I looked for a crystal among 9 crystals of space group P-6m2 that contain nitrogen with a mean nearest-neighbour distance of 2.1380 Å, give or take 0.0070 Å. Each candidate was calculated in turn with PET-OMat-S in UPET.

The candidates, with their known mean atomic mass:

| candidate | mean atomic mass (u) |
|---|---|
| Hf2TaN3 | 97 |
| La4N2O3 | 70 |
| La2Mn2N3Cl3 | 54 |
| TiTa2Nb2N5 | 67 |
| InB3N4 | 25 |
| ZrTiN2 | 42 |
| Ti4MoN5 | 36 |
| Ta2Nb2CrN5 | 67 |
| Ta2VRu2N5 | 69 |

For crystals of space group P-6m2 that contain nitrogen, earlier results point to a pattern: a higher mean atomic mass usually comes with a larger mean nearest-neighbour distance. That is what I went by here.

1. The first candidate is La2Mn2N3Cl3, and its mean nearest-neighbour distance comes out as 2.2929 Å.
2. To bring the value down I chose ZrTiN2, with a lower mean atomic mass (42 u). It gives 2.2005 Å.
3. Drawing a straight line through the last two results points to a mean atomic mass near 34 u. I ran Ti4MoN5, with 36 u, and got 2.1346 Å.

That matches the target of 2.1380 Å within the tolerance, so this crystal is the one, found after three runs.